Searching crystals of three elements for a crystal with the wanted Young's modulus

The question is which of 8 crystals of three elements has a Young's modulus of 383 GPa, within 8 GPa. I calculate the Young's modulus with PBEsol in GPAW 26.7.0, one candidate at a time. Earlier calculations give the mean nearest-neighbour distance for each candidate, listed below.

| candidate | structure | mean nearest-neighbour distance (Å) |
|---|---|---|
| CdAg2S2 | P-3m1 | 2.6407 |
| GaCuS2 | I-42d | 2.2849 |
| Ge4Te3Se | Pm | 2.7388 |
| TiWGe | P-62m | 2.5866 |
| Fe3SnC | Pm-3m | 2.0564 |
| MgTiO3 | cubic perovskite | 2.0616 |
| Hg2TeS | P3m1 | 2.6195 |
| LuTlCu2 | Heusler | 2.8132 |

Earlier results for crystals of three elements show that those with a larger mean nearest-neighbour distance mostly have a lower Young's modulus, and I use that to guide the choice.

My first calculation is for CdAg2S2 and gives 31 GPa. The result falls short, so a crystal with a smaller mean nearest-neighbour distance comes next. For Fe3SnC (2.0564 Å) I get 381 GPa. This meets the target 383 GPa within the tolerance, and the search ends with this crystal.